Let me now determine at which biaxial strain in the (001) plane the volume per atom of LiGeBO4 (I-4) equals 10.49 Å³ to within 0.02 Å³. I calculate it with SevenNet-0, running SevenNet. Runs are possible at -2.4, -1.2, 0, +1.2 and +2.4 %, and at no other settings.

I begin at 0 %, which gives 10.36 Å³. I have a value that is too low. Because stretching a crystal usually gives it more volume, the next setting to try is +1.2 %, and it yields 10.48 Å³. The result lies within the tolerance of the target, so I am done after two runs.